Calculations with rigid-ion Morse in LAMMPS 22 Jul 2025 are used to find at which biaxial strain in the (001) plane the density of SrZrO3 (Cmcm) equals 5.529 g/cm³, within 0.009 g/cm³. Calculations are available only at -2.25, -1.5, -0.75 and 0 %.

The first run, at -0.75 %, gives 5.409 g/cm³.

The value found up to this point is too low. Stretching a crystal usually lowers its density, so the search moves to -2.25 %, where the result is 5.527 g/cm³. Since the value is now within the tolerance, no further runs are needed. The search took two runs in all.